The question is which of 14 crystals that contain gallium has a formation energy of -1.4636 eV/atom, within 0.0500 eV/atom. Candidates were calculated one after another with r2SCAN using the unnamed plane-wave code. The candidates are listed below together with their volume per atom, as determined in earlier calculations.

| candidate | structure | volume per atom (Å³) |
|---|---|---|
| GaInP2 | P3m1 | 23.0 |
| Cr4AlGa | P4/nmm | 12.3 |
| YMgGaSnN4 | Pm | 14.2 |
| Al5GaN6 | P3m1 | 10.6 |
| AlGa5As2P4 | P3m1 | 21.4 |
| Al3GaInN5 | R3m | 11.6 |
| AlGa2In3Sb6 | Cm | 32.0 |
| YGa3 | Cu3Au type | 19.1 |
| Al3Ga3AsN5 | P3m1 | 12.5 |
| AlGa2In3As2P4 | Cm | 23.7 |
| Li2AlGaO4 | C2/m | 8.4 |
| Sc2GaCu | P4/mmm | 17.9 |
| GaIn3Sb2As2 | P-4m2 | 30.3 |
| ScAlGa2N4 | P-42m | 11.9 |

Earlier results for crystals that contain gallium show that those with a larger volume per atom mostly have a higher formation energy. This relation was used to guide the choice of candidates.

1. First, ScAlGa2N4 was calculated, yielding a formation energy of -1.1181 eV/atom.
2. A crystal with a smaller volume per atom was needed after this high value, and Li2AlGaO4, at 8.4 Å³, was calculated, giving -2.5650 eV/atom.
3. As the value fell short of the target, Al3GaInN5, whose volume per atom is larger at 11.6 Å³, was calculated next and gave -1.0333 eV/atom.
4. A straight line through the last two results places the target at a volume per atom of about 10.7 Å³. Of the remaining candidates, Al5GaN6 comes nearest (10.6 Å³), and it gave -1.4666 eV/atom.

The result matches the target of -1.4636 eV/atom, and the search among the crystals was ended.